Worked example: a target change in volume per atom among point defects in crystals that contain selenium

Task: search 16 point defects in crystals that contain selenium for a change in volume per atom of −0.97 % within 0.20 %, running r2SCAN+D3(BJ) in VASP for one candidate at a time. Start from distance to the site's neighbours, known for each candidate from earlier calculations.

| candidate | crystal structure | defect | mean distance to neighbours (Å) |
|---|---|---|---|
| Hf2Se3S | P3m1 | Nb-doped, cell of 24 atoms | 2.5744 |
| HfTaSnSe6 | P3m1 | Al-doped, cell of 36 atoms | 2.5607 |
| Ga8Te3Se5 | P3m1 | 6.67% Sb | 2.5945 |
| WMoSe2S2 | Pm | 12.5% Cl | 2.5140 |
| TiSnSeS3 | P3m1 | In-doped, cell of 36 atoms | 2.6927 |
| SnSe2 | CdI2 type | 11.1% V | 2.5682 |
| InSe | P6_3/mmc | Hg-doped, cell of 32 atoms | 2.7076 |
| ZrTiSe2S2 | P3m1 | As-doped, cell of 24 atoms | 2.5406 |
| WMoTe2Se2 | P3m1 | I-doped, cell of 36 atoms | 2.7621 |
| Mo2SeS3 | P2_1/m | Te-doped, cell of 24 atoms | 2.6933 |
| TeSe | P2 | 16.7% Sb | 2.6919 |
| ZrVSe2S2 | P-3m1 | 25% As | 2.4996 |
| TiMoTe2Se2 | P3m1 | Bi-doped, cell of 24 atoms | 2.8838 |
| ZrSn2SeS5 | P3m1 | P-doped, cell of 36 atoms | 2.6183 |
| HfSnSe3S | P3m1 | Te-doped, cell of 24 atoms | 2.8660 |
| Mo2Se3S | P-3m1 | Nb-doped, cell of 36 atoms | 2.5065 |

For point defects in crystals that contain selenium, earlier results show that those with a larger distance to the site's neighbours mostly have a larger change in volume per atom, so the choice follows distance to the site's neighbours. The search begins with Ga8Te3Se5 with 6.67% Sb, giving 0.50 %. To bring the value down, we choose a smaller distance to the site's neighbours. ZrVSe2S2 with 25% As has 2.4996 Å and gives −2.19 %. By a straight line through the last two points, the target needs a distance to the site's neighbours near 2.5426 Å. As-doped ZrTiSe2S2, with 2.5406 Å, is closest among the rest and yields −0.57 %. A linear estimate places the target at about 2.5305 Å in distance to the site's neighbours. Of the remaining crystals, WMoSe2S2 with 12.5% Cl (2.5140 Å) is nearest. Result: −1.06 %. This is the crystal sought, found after four runs.